Runs with r2SCAN in VASP 6.6.1 are used to find the biaxial strain in the (010) plane at which TiTa3Mo4 (Cmm2) reaches a volume per atom of 16.680 Å³. A deviation of up to 0.010 Å³ is accepted. The settings available for runs are -0.5, 0, +0.5 and +1 %, and no others.

First run: at 0 %, the value is 16.615 Å³. The current value is too low. The next setting follows from physics, because stretching a crystal usually gives it more volume. We choose +0.5 %. It yields 16.679 Å³. This result meets the target. The search stops after two runs.